The question here is which of 13 crystals that contain gallium has a band gap of 1.493 eV, to within 0.040 eV. I calculated the band gap of the candidates one after another with LDA, using FLEUR MaX-R8.1. For the geometries, I used structures relaxed beforehand with a different method, r2SCAN+D3(BJ). The following table lists the mean atomic mass, already known for every candidate.

```
candidate           mean atomic mass (u)
GaSb3Te2Se2S2 (Cm)                    91
NaGaTeSe (R3m)                        75
GaBPN (P-6m2)                         31
GaInS2 (P-3m1)                        62
GaInSeS (P6_3mc)                      74
GaSe (P6_3/mmc)                       74
GaInSe2 (R3m)                         86
GaInS2 (R3m)                          62
Ga2TeSe (P6_3mc)                      87
GaS (P6_3/mmc)                        51
Ga2GeTe4 (R-3m)                      103
Ga2SeS (Cm)                           63
GaSe (P-6m2)                          74
```

Earlier results for crystals that contain gallium show that those with a higher mean atomic mass mostly have a smaller band gap. I used this trend to guide the choice of candidates. I began with Ga2GeTe4 and found a band gap of 0.000 eV. The result lies below the target, which calls for a lower mean atomic mass. I took GaS, at 51 u, and its calculation gave 1.468 eV. This crystal is therefore the one I was looking for.